The question is at which share of Cu replaced by Ag the density of Cu3Rh (Cmmm) reaches 10.49 g/cm³, within 0.05 g/cm³. I answered it with PBEsol calculations in Quantum ESPRESSO. The set of possible settings is fixed: 0, 33.3, 66.7 and 100 %.

Starting at 100 %, the result is 11.24 g/cm³. The opening run was at the limit of the settings and gave too high a value. All other settings are therefore on the same side, and 33.3 % came next. It returned 10.51 g/cm³. That is within the tolerance, so the search stops here.